## Setting the biaxial strain in the (110) plane to reach a chosen in-plane stress in AlRu (CsCl type)

This section looks at the in-plane stress of AlRu (CsCl type). We look for the biaxial strain in the (110) plane where it equals 4.7 GPa, within 0.6 GPa. All runs use HISS+SOC in the unnamed plane-wave code. Only the following settings are possible for the runs: -1.6, -0.8, +0.8 and +1.6 %.

We start at +1.6 %. The result is 6.5 GPa. It is known that more stretching needs more tensile stress. The current value is too high, so the next setting was -0.8 %. This run gave -3.7 GPa.

The results at -0.8 % and +1.6 % are on either side of the target. We try +0.8 %, which lies between them. This gives 3.4 GPa. +0.8 % and +1.6 % are neighbouring settings. Their results enclose the target of 4.7 GPa. Still, both miss the tolerance. The nearer result is for +0.8 %, at 3.4 GPa. A straight line between them meets the target at about +1.14 %.